Finding the biaxial strain in the (0001) plane that gives AlGa3InP5 (R3m) a wanted band gap

At which biaxial strain in the (0001) plane does the band gap of AlGa3InP5 (R3m) reach 1.075 eV, within 0.010 eV? We answer this with PBEsol calculations in SIESTA 5.4.2. The structures themselves were relaxed with r2SCAN, not with the method used for the values. Only the settings 0, +0.75, +1.5 and +2.25 % are available for runs.

A first run at 0 % gives 1.224 eV.

The first result, taken at an end of the range, was too high. That leaves settings on one side only, so we go on with +1.5 %, which yields 1.075 eV.

The result is within the tolerance, so no more runs are needed. The search took two runs.